**Finding a crystal with a chosen substitution energy among nitrogen-doped crystals**

The task is to find, among 10 nitrogen-doped crystals, a crystal with a substitution energy of 4.4 eV give or take 0.1 eV. We work through the candidates one by one, using MACE-MPA-0 in MACE. For each candidate, the change in volume per atom is already known from earlier calculations. The values are collected in the following table.

\begin{tabular}{lrrr}
\hline
candidate & crystal structure & defect & change in volume (\%) \\
\hline
Al2O3 & R-3c & N-doped, cell of 40 atoms & 0.816 \\
InCu3O2 & R-3m & N-doped, cell of 24 atoms & -1.898 \\
SnO2 & P4\_2/mnm & N-doped, cell of 24 atoms & 0.240 \\
Zn5CdO6 & P3m1 & N-doped, cell of 36 atoms & -0.259 \\
Lu2TaNbO8 & P2 & N-doped, cell of 24 atoms & 2.921 \\
Sr2HfTiO6 & I4/m & N-doped, cell of 40 atoms & 0.456 \\
GeSn2C & Pmn2\_1 & N-doped, cell of 32 atoms & 0.085 \\
HfGeO4 & I4\_1/a & N-doped, cell of 24 atoms & 0.726 \\
KTaO3 & cubic perovskite & N-doped, cell of 40 atoms & 0.449 \\
Cu2O & Cmme & N-doped, +2.4\% biaxial strain in the (110) plane, cell of 24 atoms & -0.123 \\
\hline
\end{tabular}

When choosing among nitrogen-doped crystals, it helps that a larger change in volume per atom has mostly gone with a higher substitution energy in earlier results for such crystals. We let this guide the search.

We begin with N-doped KTaO3, which gives 4.8 eV. We are too high, which points to a crystal with a smaller change in volume per atom. With 0.240 %, N-doped SnO2 fits, and it gives 4.4 eV. With that, this crystal meets the target of 4.4 eV, and no further candidates need checking.